Here we're looking for the share of Ge replaced by C that gives SiGe (zinc blende) a bulk modulus of 103 GPa, within 6 GPa. The calculations are done with PET-MAD-S 1.6 in UPET. The runs are limited to 0, 25, 50, 75 and 100 %, with nothing in between.

Starting at 50 %, we get 124 GPa. That's too high, and from one run we can't tell which way to go, so we try 25 %. It gives 102 GPa. That's within the tolerance of the target, so we can stop here.